This section searches for the pressure that gives RuPbO3 (cubic perovskite) a lattice parameter a of 3.9488 Å, within 0.0030 Å, using MACE-MPA-0 in MACE. Calculations are available only at the following settings: 0, 2.5, 5, 7.5 and 10 GPa.

The search begins with a run at 10 GPa, which gives 3.9353 Å. So far the result is too low, and pressure usually shortens the lattice parameters. The search therefore moves to 5 GPa, on the side that corrects this, and obtains 3.9669 Å. From a straight line through the last two points, the target should lie near 7.9 GPa. The nearest setting we can use is 7.5 GPa, and it gives 3.9505 Å. That is close enough to 3.9488 Å to fall within the tolerance, and the search stops after three runs.